A search through point defects in crystals that contain titanium for a given change in volume per atom

Calculations with PBE+D3(BJ) in VASP 6.6.1, one candidate at a time, are used to find which of 12 point defects in crystals that contain titanium has a change in volume per atom of -1.45 %, allowing 0.20 %. The table below gathers the distance to the site's neighbours of each candidate, taken from earlier calculations.

```
candidate   crystal structure                                             defect  mean distance to neighbours (Å)
TiBr3                P6_3/mcm                         Hf-doped, cell of 24 atoms                            2.619
ZrTiSn2S8                P3m1                         Ga-doped, cell of 36 atoms                            2.473
Hf2TiS6                  C2/m                         Cl-doped, cell of 27 atoms                            2.619
Hf2TiSe3S3               P3m1                                            8.33% P                            2.553
TiPtTe2Se2                 Pm                         Bi-doped, cell of 24 atoms                            2.962
Ti2Se3S                  P3m1                          I-doped, cell of 24 atoms                            2.776
TiSnTeS3                 P3m1  8.33% P, −0.5% biaxial strain in the (0001) plane                            2.553
TiWTe2S2                P-6m2                         As-doped, cell of 24 atoms                            2.654
TiTe2               CdI2 type                          I-doped, cell of 27 atoms                            2.797
HfTiSe2S2                  Pm                          P-doped, cell of 24 atoms                            2.488
TiSnSe4                  P3m1                          V-doped, cell of 24 atoms                            2.557
LiTi3S6                 P-3m1                         Pb-doped, cell of 30 atoms                            2.674
```

Among point defects in crystals that contain titanium, the distance to the site's neighbours and the change in volume per atom tend to rise together in earlier results, so a larger distance to the site's neighbours points to a larger change in volume per atom. This helps decide where to look.

The search starts with Bi-doped TiPtTe2Se2, which gives 0.23 %.

That is too high, so the next candidate should have a smaller distance to the site's neighbours: I-doped TiTe2, with 2.797 Å. It gives 0.92 %.

With I-doped TiTe2, the value went the wrong way, which shows that the distance to the site's neighbours is not the only thing that matters. Even so, the search carries on. Since the value is above the target, the search moves to a crystal with a smaller distance to the site's neighbours, namely Hf-doped TiBr3 (2.619 Å), which gives 2.49 %.

The result for Hf-doped TiBr3 moved away from the target, against the rule of thumb, so the distance to the site's neighbours is evidently not all that counts. The search goes on. Since the value is above the target, the search moves to a crystal with a smaller distance to the site's neighbours, namely Ga-doped ZrTiSn2S8 (2.473 Å), which gives -2.32 %.

A straight line through the last two results puts the target at a distance to the site's neighbours of about 2.499 Å. Of the crystals left, P-doped HfTiSe2S2 comes closest with 2.488 Å, and it gives -1.40 %.

This is within the tolerance of the target value, so this crystal is the answer.